I searched for the thickness of a hydrogen-capped film with (111) faces that gave C (diamond) an electron affinity of 0.910 eV within 0.007 eV, calculating each setting with PBEsol in ABINIT 10.8.3. Only the settings 6.2, 8.2, 10.3 and 12.3 Å were available for runs, so I could not check anything in between.

The starting point was 12.3 Å, and the run there gave 0.758 eV. The result from the first run, made at an end setting, was too low. Because no setting existed past that end, the search could only continue in one direction, and 10.3 Å gave 0.780 eV. That moved in the right direction but fell short, so I went further, to 8.2 Å, which gave 0.826 eV. The step was in the right direction but too small. Going further to 6.2 Å gave 0.907 eV. Since that was close enough to 0.910 eV, no further runs were needed.